## Identifying a crystal with a given formation energy among crystals of space group P4/mmm

Which of 8 crystals of space group P4/mmm has a formation energy of -0.4453 eV/atom (tolerance 0.0300 eV/atom)? Candidates are evaluated sequentially with LDA in Quantum ESPRESSO.

From earlier calculations, the candidates have the following mean nearest-neighbour distances:

```json
[
  {"candidate": "AlCuPt2", "mean nearest-neighbour distance (Å)": 2.61},
  {"candidate": "ScInN2", "mean nearest-neighbour distance (Å)": 2.25},
  {"candidate": "Al2Ir", "mean nearest-neighbour distance (Å)": 2.53},
  {"candidate": "ScAlSb2", "mean nearest-neighbour distance (Å)": 2.83},
  {"candidate": "TaCuIr2", "mean nearest-neighbour distance (Å)": 2.66},
  {"candidate": "LiIn2AgPt4", "mean nearest-neighbour distance (Å)": 2.75},
  {"candidate": "BaSrTa2O6", "mean nearest-neighbour distance (Å)": 2.17},
  {"candidate": "GaInSe2", "mean nearest-neighbour distance (Å)": 2.79}
]
```

Previous results for crystals of space group P4/mmm establish a tendency for the formation energy to be higher where the mean nearest-neighbour distance is larger. The search makes use of this. The first calculation, for BaSrTa2O6, yields -3.2829 eV/atom. The result is too low. Next is a crystal with a larger mean nearest-neighbour distance: ScAlSb2, with 2.83 Å. It gives -0.4294 eV/atom. This crystal is therefore identified as the one sought, and no further candidates are examined.